Search over 11 crystals of space group R-3m that contain nitrogen for a Debye temperature of 787 K, within 10 K. Method: PET-MAD-S 1.6. Program: UPET. One candidate per run. The table lists the mean atomic mass of all candidates, known beforehand.

| candidate | mean atomic mass (u) |
|---|---|
| Hf5C2N3 | 96 |
| Zr2Nb3N5 | 53 |
| Zr2Hf2CN3 | 74 |
| Y2In5N7 | 61 |
| ScTiN2 | 30 |
| Pb2NCl | 116 |
| YGa4N5 | 44 |
| InAlN2 | 42 |
| ZrNb3N4 | 53 |
| Zr2HfV2N5 | 53 |
| Zr4HfN5 | 61 |

For crystals of space group R-3m that contain nitrogen, earlier results indicate that the Debye temperature is mostly lower where the mean atomic mass is higher. The search uses this to decide which candidate to try.

Starting with Zr2Nb3N5 gives a Debye temperature of 518 K.

Too low. Next is a crystal with a lower mean atomic mass, ScTiN2 at 30 u. Result: 894 K.

By a straight line through the two latest results, the target lies near a mean atomic mass of 37 u. InAlN2 is closest among the rest, at 42 u, and gives 671 K.

Status: no match. Expected mean atomic mass range: 30 u to 42 u, from the results so far and the search rule. Untried candidates in this range: none. Closest result: ScTiN2, with 894 K.